## Screening crystals that contain silver for their bulk modulus

The task here is to find, among 8 crystals that contain silver, a crystal whose bulk modulus is 136 GPa within 2 GPa. Each candidate is calculated in turn with PET-OMat-S in UPET.

The table below lists the formation energy of each candidate, as known from earlier calculations.

\begin{tabular}{lr}
\hline
candidate & formation energy (eV/atom) \\
\hline
Nb5Ag3 (C2/m) & 0.3049 \\
InCoAgPd (P3m1) & 0.1607 \\
NiAg7 (Cmmm) & 0.0871 \\
Y4Mg2Ni2CuAg (Amm2) & -0.3505 \\
Cu3Ag3Sn2 (Pmm2) & 0.0547 \\
AlCuAg2 (P3m1) & -0.0273 \\
LaCoAgGe2 (I-4m2) & -0.4148 \\
Co2Ag (I4/mmm) & 0.2686 \\
\hline
\end{tabular}

For crystals that contain silver, earlier results indicate that the bulk modulus is mostly higher where the formation energy is higher. The choice of candidates follows this trend.

Starting with NiAg7, we obtain a bulk modulus of 99 GPa.

We are below the target, so a crystal with a higher formation energy comes next. For Co2Ag, with 0.2686 eV/atom, the value is 131 GPa.

If the value changed linearly with the formation energy, the target would lie at about 0.2970 eV/atom. Of the candidates still open, Nb5Ag3 (0.3049 eV/atom) is the closest, and it gives 137 GPa.

Since the result falls within the tolerance, the search ends with this crystal.